Which of the films that contain chlorine has the wanted ionisation energy?

Here the question is which of 11 films that contain chlorine reaches an ionisation energy of 6.4 eV, give or take 0.1 eV. The ionisation energy is computed for one candidate at a time, with PBE in GPAW.

For each candidate, the band gap is available from earlier calculations:

| candidate | crystal structure | film | band gap (eV) |
|---|---|---|---|
| LiAg3Cl4(100) | C2/m | 19.1 Å | 1.6 |
| Sr2ClF3(11-20) | R3m | 8.3 Å | 5.0 |
| Ca2ClF3(111) | – | 13 Å, Cl at the surface | 5.5 |
| CsRbICl(11-20) | R3m | 10.2 Å | 3.5 |
| Cs2BrCl(010) | C2/m | 10.2 Å | 3.9 |
| ZnCl2(110) | I-42d | 6.2 Å | 3.9 |
| CsMgCl3(11-20) | P6_3/mmc | 7.4 Å | 4.8 |
| K4NaCl5(100) | C2/m | 12.8 Å | 3.7 |
| BaClF(100) | P4/nmm | 6.6 Å | 4.7 |
| KNaCl2(110) | – | 9 Å, Na at the surface | 4.0 |
| Y2Cl3(010) | C2/m | 7.7 Å | 0.2 |

For films that contain chlorine, earlier results suggest that the ionisation energy is mostly higher where the band gap is larger. We use this as a guide.

First, BaClF(100) is calculated, with a result of 6.0 eV. This is too low, so we move to a crystal with a larger band gap: Sr2ClF3(11-20), with 5.0 eV. It gives 6.4 eV. With this result inside the tolerance, the search stops here, after two runs.